# Screening of crystals of space group R3m that contain arsenic by minimum optical phonon frequency

From a set of 8 crystals of space group R3m that contain arsenic, a crystal with a minimum optical phonon frequency of 38 cm⁻¹, allowing a deviation of 1 cm⁻¹, is to be found. Each candidate is calculated individually in the unnamed code at the r2SCAN level.

Below, each candidate is listed with its mean nearest-neighbour distance from earlier calculations.

| candidate | mean nearest-neighbour distance (Å) |
|---|---|
| Al4SbAs2P | 2.45 |
| Al2GaIn2As5 | 2.49 |
| AlGa4As5 | 2.45 |
| AlIn4As2P3 | 2.52 |
| In4SbAs2P | 2.64 |
| Ga4SbAs2P | 2.44 |
| Ga8As4P3N | 2.27 |
| Al4CdAs4S | 2.43 |

Candidates are selected using a trend found in earlier results for crystals of space group R3m that contain arsenic: those with a larger mean nearest-neighbour distance mostly have a lower minimum optical phonon frequency. A first calculation is made for Ga8As4P3N, yielding 65 cm⁻¹. This result is above the target, so a crystal with a larger mean nearest-neighbour distance is taken next: AlIn4As2P3, whose mean nearest-neighbour distance is 2.52 Å. It gives 36 cm⁻¹. A linear estimate from the last two results places the target near a mean nearest-neighbour distance of 2.50 Å. The closest remaining candidate is Al2GaIn2As5, at 2.49 Å, which yields 37 cm⁻¹. This is within the tolerance around the target of 38 cm⁻¹, so this crystal is the one sought. The search is ended after three runs.